**The pressure that gives H2C4SN (P2_1/c) a chosen minimum direct gap**

This entry finds the pressure at which the minimum direct gap of H2C4SN (P2_1/c) reaches 2.95 eV, within 0.01 eV. Calculations with vdW-DF-cx in SIESTA supply each value. The calculations use crystal structures relaxed beforehand with another method, HSE06+D3. Only the settings 0, 1.5, 3, 4.5 and 6 GPa are available for this search.

A first run at 3 GPa returns 2.78 eV.

The value is too low, and a single run gives no direction, so the next run uses 6 GPa. It yields 2.66 eV.

A linear estimate from the last two runs puts the target near -1.3 GPa. The run at 0 GPa, the closest setting available, gives 2.95 eV.

This meets the target of 2.95 eV within the tolerance, so no further run follows.